## Tuning the lattice parameter b of Sc2AlIn3N6 (P1) by pressure

This study addressed the pressure required for a lattice parameter b of 5.9395 Å in Sc2AlIn3N6 (P1), within 0.0050 Å. The lattice parameter b was calculated with PBE using VASP 6.6.1. Only the settings 0, 2.5, 5 and 7.5 GPa were available for the calculations.

We started at 0 GPa and obtained 6.0282 Å.
The result was too high, so the next setting was taken on the side indicated by the relation that pressure usually shortens the lattice parameters. 2.5 GPa was then calculated, giving 5.9953 Å.
Drawing a straight line through the last two points gave an estimate of about 6.7 GPa. The nearest available setting was 7.5 GPa, which gave 5.9372 Å.
The result was accordingly accepted as matching the target of 5.9395 Å, and the search was stopped.

The runs described above were made in the order shown below.

```
pressure (GPa),b (Å)
0,6.0282
2.5,5.9953
7.5,5.9372
```